# Share of Hf replaced by V as a means of setting the maximum zone-centre vibration frequency of HfB2 (P6/mmm)

The question addressed here is what share of Hf replaced by V gives HfB2 (P6/mmm) a maximum zone-centre vibration frequency of 876 cm⁻¹, allowing a deviation of 7 cm⁻¹. It is answered by calculations with PBEsol in VASP 6.6.1. Only the following settings can be computed: 0, 33.3, 66.7 and 100 %.

The value obtained at 66.7 %, the starting point, is 941 cm⁻¹. The result lies too high, and one run alone does not indicate the direction of change. A second calculation at 0 % yields 819 cm⁻¹. A linear estimate from the last two results places the target near 31 %, so the next run is made at 33.3 %, yielding 873 cm⁻¹. The tolerance is satisfied with this run, which concludes the search after three runs.